The aim was to find, among 12 crystals of two elements, one whose maximum zone-centre phonon frequency without LO shift is 179.76 cm⁻¹ to within 8.00 cm⁻¹, calculating candidates one after another with PBE in VASP 6.6.1. The volume per atom of every candidate is available from earlier calculations and is collected here.

| candidate | structure | volume per atom (Å³) |
|---|---|---|
| HfTi3 | P4/mmm | 18.59 |
| Hf2S | P6_3/mmc | 19.46 |
| Au2Pb | cubic Laves | 22.28 |
| NiPt | P4/mmm | 13.40 |
| FeBr2 | rutile | 25.37 |
| YSb | rock salt | 29.86 |
| LaBr3 | P6_3/m | 32.29 |
| GaP | R-3m | 21.00 |
| AlCl3 | R-3c | 21.13 |
| NbMo2 | CdI2 type | 16.46 |
| SrSe | rock salt | 31.27 |
| NbAg7 | Im-3m | 18.01 |

For crystals of two elements, earlier results show a lower maximum zone-centre phonon frequency without LO shift mostly where the volume per atom is larger, so this trend guides the search.

The first candidate is LaBr3, whose maximum zone-centre phonon frequency without LO shift comes out as 148.17 cm⁻¹.

The result is under the target, so the next choice was YSb, with its smaller volume per atom of 29.86 Å³. It gives 158.86 cm⁻¹.

The last two results, taken on a straight line, call for a volume per atom near 25.11 Å³, and the best match remaining, FeBr2 with 25.37 Å³, gives 184.05 cm⁻¹.

The result falls within the tolerance, so this is the crystal the search was looking for.